Among 11 arsenic-doped crystals, which one has a substitution energy of −0.53 eV, within 0.10 eV? SevenNet-0 calculations in SevenNet are run for one candidate at a time.

Earlier calculations give the change in volume per atom of each candidate:

```
candidate  crystal structure                      defect  change in volume (%)
Pb3SeS2                  P-1  As-doped, cell of 36 atoms                   0.5
LaRuSi                P4/nmm  As-doped, cell of 24 atoms                   0.4
Co2NiSi6               P-3m1  As-doped, cell of 36 atoms                   0.9
Ti6SiGe2               P-62m  As-doped, cell of 54 atoms                   0.1
Zn6SeS5                 P3m1  As-doped, cell of 48 atoms                   0.8
Zr3Cu4Si2              P-62m  As-doped, cell of 27 atoms                   0.4
CaPd2Ge2              I4/mmm  As-doped, cell of 25 atoms                   0.1
CoSi2               fluorite  As-doped, cell of 24 atoms                   1.3
Li5CuSO2              P4/mmm  As-doped, cell of 36 atoms                   1.7
Ca4SiGe               P4/mmm  As-doped, cell of 24 atoms                  −0.4
GePb             zinc blende  As-doped, cell of 32 atoms                   0.5
```

Among arsenic-doped crystals, those with a larger change in volume per atom mostly have a higher substitution energy. The search uses this.

Run 1 is As-doped Li5CuSO2. Its substitution energy comes out as 2.39 eV. This is too high. The next candidate is As-doped Ti6SiGe2, whose change in volume per atom is smaller, at 0.1 %. It gives −0.53 eV. This crystal meets the target. Done.